Finding the pressure that gives TaAl3 (I4/mmm) a target volume per atom

We ask at which pressure the volume per atom of TaAl3 (I4/mmm) reaches 15.3 Å³, within 0.1 Å³. We answer this with PBEsol calculations in the unnamed code. Calculations are available only at 0, 3, 6 and 9 GPa.

The first run, at 6 GPa, gives 15.0 Å³. The result to date is too low. The next step follows from the fact that pressure lowers the volume per atom. Setting 0 GPa gives 15.6 Å³.

The last two runs define a straight line. This line meets the target at about 3.0 GPa. We use 3 GPa, the nearest available setting, and obtain 15.3 Å³. The target, 15.3 Å³, is thus met within the tolerance. In total the search took three runs.